Finding the pressure for a set minimum direct gap in Te2C (Pa-3)

This entry finds the pressure at which the minimum direct gap of Te2C (Pa-3) reaches 0.674 eV, within 0.050 eV. Calculations with r2SCAN+D3(BJ) in the unnamed code supply each value. Runs are possible at 0, 1.5, 3 and 6 GPa only.

At 0 GPa, the first calculation gives 1.549 eV.

The first result, from a setting at the end of the range, lies above the target. The remaining settings all lie on one side, and the search picks 1.5 GPa from them. This run returns 1.215 eV.

A linear estimate from the last two runs puts the target near 3.9 GPa. The run at 3 GPa, the closest setting available, gives 0.987 eV.

A straight line through the last two runs reaches the target at about 5.1 GPa. The nearest available setting is 6 GPa, and it gives 0.641 eV.

This result is close enough to 0.674 eV, and the search ends after four runs.